# Finding the biaxial strain in the (010) plane that gives Ga2O3 (C2/m) a chosen minimum direct gap

Our goal is a minimum direct gap of 5.639 eV for Ga2O3 (C2/m), within 0.030 eV, and the setting we can change is the biaxial strain in the (010) plane. We find it by running DD-r2SCANH calculations in VASP. Before these calculations, the crystal structures had been relaxed with r2SCAN. Before we look for an answer, keep in mind that calculations can only be run at a fixed set of settings, namely -1.5, 0, +1.5 and +3 %.

Our first calculation is at +1.5 %, and the result is 5.320 eV. The value is below the target. With only one result, we do not yet know which direction raises it, so we try +3 % next and get 5.098 eV. A straight line through the last two runs reaches the target at about -0.7 %. The nearest setting available is 0 %, and it gives 5.514 eV. The last two runs define a straight line, and that line reaches the target near -0.9 %. The closest setting on offer is -1.5 %. It gives 5.659 eV. Because this is within the tolerance, the search is finished after four runs.